For Ga2In2AsN3 (Pm), the volume per atom is to reach 17.016 Å³, within 0.010 Å³. The strain along [100] under uniaxial stress needed for this is found with GFN1-xTB calculations in tblite 0.8.0. Runs are available only at -1.5, -0.75, 0, +0.75 and +1.5 %.

A first run is made at 0 %. The result is 16.957 Å³. The result so far is too low. Since stretching a crystal usually gives it more volume, the next setting is +1.5 %. It gives 17.067 Å³.

A straight line through the last two runs reaches the target at about +0.80 %. The nearest setting available is +0.75 %. It gives 17.011 Å³. This is within the tolerance. The search ends here.